Which of the 10 crystals of four elements has a Young's modulus of 52.17 GPa, within 8.00 GPa? To answer this, candidates were calculated one after another with SevenNet-l3i5 in SevenNet. The table below gives the volume per atom of every candidate as known from previous calculations.

\begin{tabular}{lrr}
\hline
candidate & structure & volume per atom (Å³) \\
\hline
Mn2Ni4AuSi & R-3m & 12.4 \\
ZrHfCN & P3m1 & 12.6 \\
HfMoCN & R3m & 11.2 \\
Al3BiAs2O12 & C2 & 15.2 \\
Sr3CaAl6O13 & R3m & 16.3 \\
AlGaIn2Sb4 & Pmm2 & 33.2 \\
YScGaN3 & P3m1 & 12.1 \\
Lu4Zn2CuIr & R-3m & 20.2 \\
Mg2Zn2SeS3 & P3m1 & 22.6 \\
BaLaRu2O6 & Fm-3m & 13.1 \\
\hline
\end{tabular}

Among crystals of four elements, earlier results show that a larger volume per atom generally goes with a lower Young's modulus. This trend guided the choice of candidates.

Sr3CaAl6O13 was calculated first, with a Young's modulus of 83.69 GPa. With the result above the target, the search moved to Lu4Zn2CuIr, whose volume per atom is larger at 20.2 Å³, and obtained 68.57 GPa. Linear estimation from the two most recent results points to a volume per atom of about 24.4 Å³. Among the remaining crystals, Mg2Zn2SeS3, with 22.6 Å³, is closest and gave 54.86 GPa. As the value lies within the tolerance, this is the crystal sought, found after three runs.